### Picking one of the crystals of space group Cm that contain tin by its density

The search covers 11 crystals of space group Cm that contain tin, looking for a density of 4.3 g/cm³ within 0.1 g/cm³. I calculated the density for one candidate at a time, with MACE-MPA-0 in MACE 0.3.16. Before starting, we already had the mean atomic mass for all candidates, given in the following table.

| candidate | mean atomic mass (u) |
|---|---|
| CdCu2SnSeS3 | 67 |
| GeSnSb2Se5 | 92 |
| Si8GeSnPb2 | 69 |
| Si4Ge4Sn3Pb | 81 |
| Si5Ge2Sn3 | 64 |
| Si5Ge2Sn | 51 |
| Y2SiSnO7 | 40 |
| Sn4Te2SeS5 | 81 |
| SiGe2Sn | 73 |
| Mg2TiSn3O10 | 38 |
| Zn4GeSn3O12 | 44 |

The choice is guided by earlier results for crystals of space group Cm that contain tin: in those, a higher mean atomic mass mostly came with a higher density.

Starting with SiGe2Sn, the calculated density is 4.8 g/cm³.

Too high, so the next choice is a crystal whose mean atomic mass is lower. That is Zn4GeSn3O12, at 44 u, and it comes out at 4.3 g/cm³.

This crystal is the answer, since its result is within the tolerance of the target.